The pressure at which the volume per atom of Pt2Si (I4/mmm) reaches 15.079 Å³, within 0.020 Å³, is sought here by calculations with r2SCAN in the unnamed plane-wave code. The settings considered here are restricted to 0, 1.5, 3 and 6 GPa.

The search is begun at 0 GPa, where 15.449 Å³ is found. It is known that pressure lowers the volume per atom. With the current value too high, the calculation was therefore repeated at 1.5 GPa, which yielded 15.348 Å³. A straight line through the last two runs reaches the target at about 5.5 GPa. The nearest available setting, 6 GPa, gives 15.067 Å³. The result is therefore sufficiently close to the target of 15.079 Å³, and no further runs were needed.